Searching films that contain antimony for a target surface energy

Which of 13 films that contain antimony has a surface energy of 0.692 J/m², within 0.010 J/m²? The surface energy is calculated with PET-MAD-S 1.6+D3(BJ) in UPET 0.3.1 for one candidate at a time.

The mean nearest-neighbour distance of every candidate is known from previous calculations and is collected in the following table.

```
candidate	crystal structure	film	mean nearest-neighbour distance (Å)
In3SbAsP(11-20)	P3m1	6.6 Å	2.6119
Ga3SbAsP(11-20)	P3m1	6.2 Å	2.4186
Al2GaIn2Sb5(100)	Imm2	4.5 Å	2.6554
Ga5SbAs2P2(11-20)	R3m	4.1 Å	2.3680
Ga2InSbAs2(11-20)	P3m1	4.3 Å	2.4834
Al4GaSb5(11-20)	R3m	4.4 Å	2.6133
GaInSbAs(11-20)	R3m	4.3 Å	2.5112
InAlSb2(11-20)	R3m	4.5 Å	2.6631
Li3Zn2SbO6(010)	C2/m	4.5 Å	1.9437
Ga2InSb3(100)	Imm2	6.6 Å	2.6649
AlBSbAs(11-20)	R3m	3.9 Å	2.1512
InBSbP(11-20)	P3m1	7.9 Å	2.1511
AlIn4Sb2P3(11-20)	R3m	6.4 Å	2.5290
```

Since earlier results for films that contain antimony mostly pair a larger mean nearest-neighbour distance with a lower surface energy, the candidates are chosen accordingly.

1. The calculation for the first candidate, Al2GaIn2Sb5(100), yields 0.574 J/m².
2. To raise the value, a crystal with a smaller mean nearest-neighbour distance is needed. AlIn4Sb2P3(11-20), with 2.5290 Å, gives 0.747 J/m².
3. By a linear estimate, a mean nearest-neighbour distance of about 2.5692 Å should meet the target. Among the remaining crystals, In3SbAsP(11-20) lies nearest with 2.6119 Å. Its result is 0.690 J/m².

This crystal is therefore the one sought, and the search ends.